Picking a crystal by its band gap from among crystals of space group C2/m

My aim was a crystal with a band gap of 4.82 eV, within 0.20 eV, chosen from 10 crystals of space group C2/m. I calculated each candidate's band gap in turn with PBEsol in FLEUR MaX-R8.1. All structures were first relaxed with PBE+D3(BJ), and the calculations start from those.

The table gives the mean atomic mass of each candidate, which I knew beforehand:

| candidate | mean atomic mass (u) |
|---|---|
| ZnCdCl4 | 53 |
| HfTiSe4 | 90 |
| BiSbS3 | 85 |
| NaBiCl4 | 62 |
| InAuCl4 | 76 |
| HfSnS4 | 71 |
| AlCl3 | 33 |
| InSbS3 | 67 |
| AlAuCl4 | 61 |
| CaMgCl4 | 34 |

Among crystals of space group C2/m, earlier results suggest that a higher mean atomic mass mostly goes with a smaller band gap. That gave me a way to choose.

I started with HfTiSe4, which gives 0.00 eV. Falling short of the target, I turned to a crystal with a lower mean atomic mass, CaMgCl4 at 34 u. It gives 4.92 eV. This is the crystal I was looking for, and the search ends after two runs.